## Finding the biaxial strain in the (0001) plane that gives KCaCO3F (P-6m2) the wanted in-plane stress

Which biaxial strain in the (0001) plane gives KCaCO3F (P-6m2) an in-plane stress of -1.414 GPa, within 0.300 GPa? Calculations with r2SCAN in VASP 6.6.1 settle this. The workflow accepts only -2, -1, +1 and +2 % as settings, so the answer has to come from this list.

The first run, at -2 %, gives -3.080 GPa.

So far the result is too low. We know that more stretching needs more tensile stress, so the next run uses +1 % and gives 1.274 GPa.

A straight line through the last two points meets the target at roughly -0.9 %. At -1 %, the nearest setting, we get -1.449 GPa.

With this result inside the tolerance, the search is complete.